## Tuning the share of P replaced by As to reach a chosen longitudinal speed of sound in Al3In2P5 (Imm2)

Take Al3In2P5 (Imm2). We change its share of P replaced by As until the longitudinal speed of sound is 5.660 km/s, within 0.040 km/s. The calculations are MACE-MPA-0, done in MACE. There are runs at 40, 60, 80 and 100 %. Those are the only settings we can use.

We start at 60 %. The result is 5.398 km/s. Too low. With only one point, the direction is unclear. A second run at 100 % gives 4.807 km/s. A linear estimate from the last two points puts the target near 42 %. We run at 40 %, the closest available setting. That gives 5.656 km/s. That is close enough to the target. The search took three runs.

Every run described above is in the next table. The rows follow the order of the runs.

| share replaced (%) | longitudinal speed of sound (km/s) |
|---|---|
| 60 | 5.398 |
| 100 | 4.807 |
| 40 | 5.656 |